The goal here is to find the strain along [001] under uniaxial stress at which MgGeO3 (C2/c) has a volume per atom of 11.11 Å³, within 0.01 Å³. We answer this with PBEsol, using VASP 6.6.1. The set of allowed settings is limited to 0, +1.2, +2.4 and +3.6 %.

The search begins with a run at 0 %, which gives 10.90 Å³. To correct a value that is too low, we use the fact that stretching a crystal usually gives it more volume. This leads to +2.4 %, and the run gives 11.04 Å³.

A linear estimate from the last two runs puts the target near +3.6 %. The nearest setting we can use is +3.6 %. It gives 11.11 Å³. With this result close enough to 11.11 Å³, the search ends after three runs.